### Identifying a crystal with a specified formation energy among crystals that contain titanium

Which of 13 crystals that contain titanium has a formation energy of -2.40 eV/atom, within 0.08 eV/atom? Candidates are calculated one at a time with r2SCAN in GPAW. From earlier calculations, the mean nearest-neighbour distance of each candidate is known. The values are given in the following table.

| candidate | mean nearest-neighbour distance (Å) |
|---|---|
| TiW (R3) | 2.59 |
| Ti4W2CN (P-3m1) | 2.29 |
| Ti4Nb2CN (P-3m1) | 2.32 |
| Ti2SiGe (Pmmm) | 2.62 |
| ZrTi3S8 (C222) | 2.42 |
| TiVNiGe (Pmn2_1) | 2.50 |
| ZrTiSn2O6 (P4/mmm) | 2.15 |
| TiAlMoC (P-3m1) | 2.27 |
| Ti3NbSi2Ge2 (Pmmm) | 2.61 |
| BaTi2PbO6 (P4/mmm) | 2.14 |
| TiVC2 (R-3m) | 2.11 |
| TiGeO3 (Amm2) | 1.84 |
| Ti4Ta2CN (P-3m1) | 2.32 |

Earlier results for crystals that contain titanium show that those with a larger mean nearest-neighbour distance mostly have a higher formation energy. This was used to guide the choice.

Starting with BaTi2PbO6, the calculated formation energy is -2.93 eV/atom. Since the value is too low, the next candidate should have a larger mean nearest-neighbour distance. TiAlMoC (2.27 Å) is chosen and gives -0.54 eV/atom. A straight line through the last two results puts the target at a mean nearest-neighbour distance of about 2.17 Å. Of the crystals left, ZrTiSn2O6 comes nearest, at 2.15 Å, and gives -2.39 eV/atom. Since the result agrees with -2.40 eV/atom, this crystal is the one that was looked for.